We now ask which of 13 crystals that contain hafnium has a density of 7.556 g/cm³, within 0.300 g/cm³, calculating the density for one candidate at a time with PBEsol in VASP. As a guide, the following table gives the known mean atomic mass of each candidate.

```
candidate    structure  mean atomic mass (u)
HfMo4N5           C2/m                    63
Zr2HfPb3O9          Pm                    75
ZrHfN2            P2/m                    74
Hf2SiGeO8         Immm                    49
Zr2HfTiO8         C2/m                    45
ZrHf6TiO16        Amm2                    61
ZrHf2C3          P-3m1                    81
ZrHf5N6           P2/m                    89
Zr2HfNbSe8        Pmm2                    90
HfFeB            P-62m                    82
LaScHf2O7           C2                    59
Hf4CN            I-4m2                   123
ZrHf3Si6Ge2         C2                    78
```

For crystals that contain hafnium, earlier results suggest that the mean atomic mass and the density tend to rise together: a higher mean atomic mass mostly comes with a higher density. This helps us choose among the candidates.

Our first choice is Hf4CN, for which we obtain 13.079 g/cm³.

As the last result is too high, we pick Zr2HfPb3O9, whose mean atomic mass of 75 u is lower, and find 8.700 g/cm³.

This is too high, so a crystal with a lower mean atomic mass is chosen next: HfMo4N5, with a mean atomic mass of 63 u. It gives 10.164 g/cm³.

The result for HfMo4N5 moved away from the target, against the rule of thumb, so the mean atomic mass is evidently not all that counts. We nevertheless continue the search. Since the result is too high, Hf2SiGeO8 comes next. Its mean atomic mass of 49 u is lower. The calculation gives 7.720 g/cm³.

This crystal thus meets the target of 7.556 g/cm³ within the tolerance, and the search is complete after four runs.